### A search for a wanted band gap among crystals of space group C2/m

The task is to find, among 11 crystals of space group C2/m, a crystal with a band gap of 0.65 eV. The tolerance is 0.10 eV. The calculations use PBEsol in PySCF 2.15.1, one candidate at a time. For every candidate, the mean atomic mass is known beforehand. The following table gives it.

| candidate | mean atomic mass (u) |
|---|---|
| Bi | 209 |
| Al10GaInN12 | 26 |
| CsBa | 135 |
| CsK2La3S6 | 68 |
| NbP2 | 52 |
| Al5InN6 | 28 |
| BaSn2PbS4 | 89 |
| SnPb5Se6 | 136 |
| Pb6TeSe2S3 | 135 |
| Cs2KLa3S6 | 76 |
| TaTe2 | 145 |

Earlier results for crystals of space group C2/m help here. In them, mean atomic mass and band gap mostly move in opposite directions. The choice of candidate follows from this.

First, Al10GaInN12 is calculated. Its band gap is 3.29 eV.

The value is too high. We therefore choose a crystal with a higher mean atomic mass. That crystal is Pb6TeSe2S3, with 135 u. It gives 0.23 eV.

The value lies below the target. So the next candidate should have a lower mean atomic mass. We take BaSn2PbS4, whose mean atomic mass is 89 u. The result is 0.68 eV.

This value is close enough to 0.65 eV. The search is complete after three runs.